At which pressure does the change in volume per atom of Te3O4 (Pmmm) reach -7.7 %, within 0.4 %? We answer this with calculations using PBE+D3(BJ) in the unnamed code. For this question, the runs are limited to 2, 4, 6 and 8 GPa. Other settings cannot be computed here.

For a start, we try 2 GPa, which gives -4.3 %. Here is what we know so far: the first run used the end of the range, and its value is too high. The remaining settings all lie on one side of it. Trying 6 GPa next, we get -10.2 %.

With a straight line through the two latest results, we expect the target near 4.3 GPa. The nearest setting we have is 4 GPa, and there we get -7.6 %. Good, that lies within the tolerance of the target value. The search ends here.